At what strain along [100] under uniaxial stress is the uniaxial stress of HfS3 (P2_1/m) equal to 3.1 GPa, within 0.3 GPa? We settle this with rev-vdW-DF2 calculations in VASP 6.6.1. Calculations can be done at -3, -1.5, +1.5 and +3 % and at no other settings.

At −1.5 %, the first result is −1.8 GPa. We are too low at the moment. Recall that more stretching needs more tensile stress. Following that, we try +1.5 % next, which gives 1.6 GPa. Drawing a straight line through the last two results, we expect the target at about +2.8 %. At +3 %, the nearest setting we can use, the result is 2.9 GPa. That is within the tolerance, so the search ends here after three runs.